The aim is to find, among 11 crystals of three elements, one with a longitudinal speed of sound of 4.90 km/s, within 0.10 km/s. Candidates are calculated one by one with AM05 in VASP 6.6.1.

For every candidate the mean atomic mass is known in advance:

| candidate | mean atomic mass (u) |
|---|---|
| LiAgF2 (P3m1) | 38 |
| LiPd2Si (Heusler) | 62 |
| SrMgS2 (P4/mmm) | 44 |
| Cd2SeS (P-4m2) | 84 |
| Zn3CdTe4 (P-43m) | 102 |
| B4Sb3As (P-43m) | 60 |
| FeRu2Pb (Heusler) | 116 |
| In3Sb2P (Imm2) | 103 |
| TiPN3 (Amm2) | 24 |
| HfPN3 (Amm2) | 50 |
| Zn2NiCu (Pmmm) | 63 |

For crystals of three elements, earlier results link a higher mean atomic mass to a lower longitudinal speed of sound in most cases, which helps pick the next candidate.

The search starts with In3Sb2P, which gives 3.80 km/s. Since the value is too low, Cd2SeS is tried next for its lower mean atomic mass of 84 u. It gives 3.85 km/s. Below the target. Zn2NiCu has a lower mean atomic mass, 63 u, and gives 4.96 km/s. This is the crystal that was looked for, so the search ends.